A set band gap sought among crystals of three elements

Calculations with HSE06 in VASP were run on 14 crystals of three elements, one at a time, to find one whose band gap reached 3.9 eV within 0.2 eV. Earlier calculations had given the formation energy for every candidate. These values are listed below.

```
candidate  structure  formation energy (eV/atom)
MgAs2P2       P2_1/c                     -0.3101
KInO2           R-3m                     -1.3398
HfZnO3           R-3                     -2.7693
Sn2Bi2O7       Fd-3m                     -1.4731
MgCN2          I-42d                     -0.6132
AlAuTe2        I-42d                     -0.4091
MgSiP2         I-42d                     -0.4943
MgHgS2            Cm                     -0.8772
CaSnO3           R-3                     -2.3407
Pb3TeSe2        P2/m                     -0.5451
Sc6TeO12         R-3                     -3.2590
ZnIn2S4        P-42m                     -0.7459
AlCuTe2         Ama2                     -0.4713
Mg4TeS3           Cm                     -1.3760
```

Among crystals of three elements, a higher formation energy had mostly gone with a smaller band gap in earlier results. The search was steered by this.

First candidate: AlAuTe2. Its band gap came out as 1.1 eV. Too low, so a crystal with a lower formation energy was taken next: Sn2Bi2O7 (formation energy -1.4731 eV/atom). It gave 3.9 eV. Its result lay within the tolerance, so this was the crystal looked for. The search ended after two runs.